Screening crystals of space group P3m1 for a target minimum direct gap

Using ABINIT and WC, the minimum direct gap of 13 crystals of space group P3m1 is calculated candidate by candidate until one reaches 2.009 eV within 0.200 eV. Structural relaxation was not part of these runs: it had been done before with PBEsol. For every candidate, the mean atomic mass is known in advance:

| candidate | mean atomic mass (u) |
|---|---|
| GaAlP2 | 39.7 |
| YScO3 | 36.4 |
| GaAlN2 | 31.2 |
| MgCd2S3 | 57.6 |
| Zn4TeS3 | 60.7 |
| MgHg2S3 | 86.9 |
| CuAgB2H8 | 16.8 |
| LiAgB2H8 | 12.0 |
| YScAlN3 | 33.8 |
| GaBSbP | 58.3 |
| ScGa2InO6 | 39.5 |
| Zn3TeSeS | 72.5 |
| LuYO3 | 62.4 |

For crystals of space group P3m1, a higher mean atomic mass mostly goes with a smaller minimum direct gap, as earlier results show. We use this to choose.

For GaBSbP, the first candidate, the result is 0.818 eV.

To bring the value up, the next candidate has a lower mean atomic mass: GaAlP2 (39.7 u). It returns 1.536 eV.

Next, a linear estimate gives a mean atomic mass of about 27.4 u, and GaAlN2, with 31.2 u, is the closest candidate left. It gives 2.803 eV.

By a straight line through the two latest results, the target lies near a mean atomic mass of 36.5 u. Trying YScO3 (36.4 u) gives 4.045 eV.

Here the rule of thumb fails: YScO3 lies further from the target, so more than mean atomic mass matters. The search proceeds. To bring the value down, ScGa2InO6 is calculated (mean atomic mass 39.5 u, higher): 1.940 eV.

Here we have found the crystal in question, and no further run is needed.